The task: find the strain along [1-100] under uniaxial stress at which ZnCdTeSe (P3m1) has a minimum direct gap of 0.576 eV, give or take 0.008 eV. Calculations with PBE, run in VASP, will answer it. You cannot pick any value you like here. Runs are possible at -4.5, -3, -1.5 and 0 %, and at no other settings.

As a first run, we take -3 %. This gives 0.525 eV. That is too low. With only one run, we do not yet know which way to go, so a second run is made at -4.5 %. It gives 0.472 eV. Next, we draw a straight line through the last two points. It meets the target near -1.6 %, so we run at -1.5 %, the closest setting, and get 0.576 eV. Since this lies within the tolerance, no further runs are needed.